The aim of this part is to find the strain along [0001] under uniaxial stress at which the volume per atom of Ti2CN (P3m1) reaches 9.838 Å³, to within 0.010 Å³, using PET-OMat-S calculations in UPET 0.3.1. Only the settings -2.4, -1.2, 0, +1.2 and +2.4 % were available for the runs.

The search begins at 0 %, where the result is 9.910 Å³. Physics gives a clear hint here: stretching a crystal usually gives it more volume. With the value too high, the next setting to try was -2.4 %, and it produced 9.781 Å³. The last two runs give a straight line that meets the target at roughly -1.3 %, and the run at the closest available setting, -1.2 %, gives 9.845 Å³. As this falls within the allowed deviation from 9.838 Å³, the search stopped here, having taken three runs in total.